A longitudinal speed of sound of 6.811 km/s, within 0.100 km/s, is sought among 9 crystals of space group Cm. Candidates are calculated one after another with PBEsol in the unnamed code.

The table lists the candidates with their known mean atomic mass.

| candidate | mean atomic mass (u) |
|---|---|
| Si2Sn | 58.3 |
| Hg4SeS3 | 122.2 |
| AgSi2P3 | 42.8 |
| B3SbAsP | 43.3 |
| TaNbGa2O8 | 45.1 |
| CrPd3Pt | 113.3 |
| Zn2AlAgSe3S | 66.8 |
| HfTiPb2N4 | 87.1 |
| Sc2SiSnO7 | 31.7 |

For crystals of space group Cm, earlier results link a higher mean atomic mass with a lower longitudinal speed of sound in most cases. The choice of the next candidate followed this rule.

1. The search starts with Zn2AlAgSe3S. The result is 4.471 km/s.
2. The value is too low. The search moves to a lower mean atomic mass. Sc2SiSnO7, with 31.7 u, gives 6.800 km/s.

This is the crystal that was looked for. No further crystals were checked.